**Screening crystals that contain tantalum by density of states near the Fermi level**

I searched 10 crystals that contain tantalum for a density of states near the Fermi level of 0.51 states/eV per atom, with a tolerance of 0.03 states/eV per atom, calculating one candidate at a time with vdW-DF-cx in SIESTA 5.4.2.

The table below lists the volume per atom of every candidate, as known from earlier calculations.

```
candidate            volume per atom (Å³)
TaSn (P6_3/mmc)                    27.041
TiTaSi2Ge2 (C2)                    15.192
TaMo (CsCl type)                   16.451
Ta5NbPtIr (Pmm2)                   16.923
TaMoTe4 (Pm)                       25.466
TaAl3 (I4/mmm)                     15.798
Ti3TaSi3Ge (Pm)                    15.148
TaN (rock salt)                    10.596
Hf3TaN4 (R-3m)                     11.329
HfTa2 (cubic Laves)                19.532
```

Among crystals that contain tantalum, a larger volume per atom has mostly gone with a higher density of states near the Fermi level in earlier results. I relied on that when picking candidates. For TaAl3, my first candidate, the density of states near the Fermi level is 0.16 states/eV per atom. To bring the value up, HfTa2 is chosen for its larger volume per atom (19.532 Å³). Result: 2.11 states/eV per atom. The straight line through the last two points hits the target around a volume per atom of 16.468 Å³. TaMo is closest among the rest, with 16.451 Å³, and gives 0.58 states/eV per atom. Going through my results again, the search rule says the crystal I want should have a volume per atom somewhere from 15.798 Å³ to 16.451 Å³. I checked the candidates I haven't run yet, and none of them lands there. The closest value I have is 0.58 states/eV per atom, for TaMo, so I'll leave the search at that.